We look for the strain along [001] under uniaxial stress that brings the volume per atom of LaAlO3 (cubic perovskite) to 10.701 Å³, to within 0.007 Å³, with MS2 calculations run in VASP 6.6.1. Calculations are limited to the settings -3, -2, -1 and 0 %.

The run at 0 % comes first and returns 10.747 Å³. So far the result is too high, and stretching a crystal usually gives it more volume. The search therefore moves to -1 % and obtains 10.699 Å³. The result is close enough to 10.701 Å³, and the search ends here. For exactly 10.701 Å³, interpolation between the runs suggests about -0.96 %.